# Target longitudinal speed of sound: candidates from crystals that contain germanium

Which of these 9 crystals that contain germanium comes to a longitudinal speed of sound of 5.928 km/s within 0.100 km/s? Candidates are taken one at a time, with PET-MAD-S 1.6 calculations in UPET.

The volume per atom of each candidate is known from earlier calculations:

| candidate | volume per atom (Å³) |
|---|---|
| ZrNbGe4 (F222) | 17.1 |
| HfTiGe2 (Pmma) | 17.2 |
| HfSiGe3SnN8 (Pm) | 13.3 |
| Ge2Pb5C3 (P3m1) | 23.9 |
| Sr2Au3PdGe4 (C222) | 20.9 |
| TaNbGe4 (F222) | 16.1 |
| Hf2V2Si3Ge (Pm) | 15.3 |
| Si5Ge4SnC2 (Cm) | 18.1 |
| TaWSi3Ge (Cm) | 14.3 |

The choice is steered by earlier results for crystals that contain germanium, in which volume per atom and longitudinal speed of sound mostly move in opposite directions, a larger volume per atom going with a lower longitudinal speed of sound.

Starting with TaNbGe4: 5.285 km/s.

Too low. Moving to a smaller volume per atom, we try HfSiGe3SnN8 (13.3 Å³), which gives 5.892 km/s.

This crystal is the one sought, and the search ends.